**The pressure at which La2TeS2 (I4/mmm) reaches a desired volume per atom**

To find where the volume per atom of La2TeS2 (I4/mmm) comes to 26.4 Å³, within 0.2 Å³, we vary the pressure and calculate each setting with PBE+D3 in Quantum ESPRESSO. Each candidate setting must come from this list: 0, 2, 4 and 6 GPa.

Starting at 0 GPa, we get 29.8 Å³. So far the result is too high, and physics points the way: pressure lowers the volume per atom. The search therefore tries 4 GPa and obtains 27.3 Å³. A linear estimate places the target around 5.4 GPa. We take the nearest setting, 6 GPa, and obtain 26.3 Å³. That meets the target of 26.4 Å³ within the tolerance, so no further runs are needed.